I want to find which of the 10 films that contain indium reaches a surface energy of 1.61 J/m², within 0.05 J/m². To answer this I calculate one candidate at a time with PBE in VASP.

I collected the mean nearest-neighbour distance of the candidates from earlier calculations in the following table.

| candidate | crystal structure | film | mean nearest-neighbour distance (Å) |
|---|---|---|---|
| ZnIn2(101) | I4/mcm | 10.8 Å | 2.87 |
| In5AsP4(100) | I-4m2 | 4.2 Å | 2.53 |
| LaInO3(001) | Pnma | 8.7 Å | 2.20 |
| ZrInCuBi(100) | P4/nmm | 8.4 Å | 2.79 |
| ScInO3(11-20) | R3c | 10.9 Å | 2.07 |
| Ga2InN3(010) | Imm2 | 20.0 Å | 1.98 |
| InCuAu(001) | Cmcm | 4.5 Å | 2.73 |
| AlGaInP3(010) | Imm2 | 8.0 Å | 2.39 |
| In2O3(10-11) | R-3c | 9.2 Å | 2.09 |
| Al3GaIn2N6(10-10) | P31m | 4.9 Å | 1.90 |

Earlier results for films that contain indium show that those with a larger mean nearest-neighbour distance mostly have a lower surface energy. This relation guides the choice among the candidates.

The first calculation, for ZnIn2(101), gives a surface energy of 0.47 J/m². The value lies below the target, which points to a smaller mean nearest-neighbour distance. The next candidate is Ga2InN3(010), with 1.98 Å, and it yields 1.57 J/m². This is the crystal I was looking for, so the search ends here.